**The pressure at which Ge9Sn (Imm2) reaches a target lattice parameter c**

The aim was to find the pressure that brings the lattice parameter c of Ge9Sn (Imm2) to 5.70 Å, within 0.01 Å. The calculations used PET-OMAD-S in UPET. Only the settings 0, 2, 4 and 6 GPa can be computed.

The starting point was 6 GPa, which gave 5.60 Å. So far the result is too low. It is known that pressure usually shortens the lattice parameters. The search therefore moves to 2 GPa. There the value is 5.70 Å. This lies within the tolerance of the target value. No further runs are needed.